An elastic constant C11 of 156.6 GPa, within 10.0 GPa, was sought among 11 crystals of three elements by calculating one candidate at a time with PET-OMat-S in UPET.

For each candidate, the mean nearest-neighbour distance is known from previous calculations and is shown in the table below.

```
candidate                 mean nearest-neighbour distance (Å)
TaRuN2 (P-3m1)                                           2.17
TiNb2N3 (P4/mmm)                                         2.17
GaFe3P (Pm-3m)                                           2.26
KSnF3 (cubic perovskite)                                 2.56
SrNiGe3 (I4mm)                                           2.56
PtMoSi (half-Heusler)                                    2.57
Ba2HfTe4 (I4/mmm)                                        3.00
Al3CoCu (P3m1)                                           2.43
Cd2PbTe3 (P3m1)                                          2.92
Fe2Ni3O5 (R-3m)                                          2.14
TaAg4W3 (Im-3m)                                          2.80
```

Among crystals of three elements, a larger mean nearest-neighbour distance has been found in earlier results to go mostly with a lower elastic constant C11, and the choice of candidates was guided accordingly.

First, Cd2PbTe3 was calculated, yielding an elastic constant C11 of 36.6 GPa. Too low a result led to the choice of a crystal with a smaller mean nearest-neighbour distance, namely PtMoSi (2.57 Å), which yielded 154.0 GPa. Since the result corresponds to the target of 156.6 GPa, this crystal was taken as the one sought.